Which of 9 crystals of space group P4mm that contain oxygen has a formation energy of −2.414 eV/atom, within 0.050 eV/atom? The formation energy is calculated with revTPSS in VASP 6.6.1, one candidate at a time.

The table lists the known mean atomic mass for each candidate.

| candidate | mean atomic mass (u) |
|---|---|
| WMoO6 | 47.0 |
| CrWO6 | 41.5 |
| HfPbO3 | 86.7 |
| WSO6 | 39.0 |
| WTeO6 | 50.9 |
| K2TaNbO6 | 44.8 |
| ZrTiSn2O6 | 47.3 |
| ZrTiPb2O6 | 64.9 |
| PbZrO3 | 69.3 |

Earlier results for crystals of space group P4mm that contain oxygen show that those with a higher mean atomic mass mostly have a lower formation energy. This guides the choice of candidate.

1. The search starts with WMoO6, which gives −1.893 eV/atom.
2. The last result is too high. A higher mean atomic mass points to PbZrO3 (69.3 u), which gives −2.496 eV/atom.
3. Linear estimate: a mean atomic mass of about 66.3 u. Nearest remaining candidate: ZrTiPb2O6, at 64.9 u. Result: −2.408 eV/atom.

That matches −2.414 eV/atom within the tolerance. The search stops after three runs.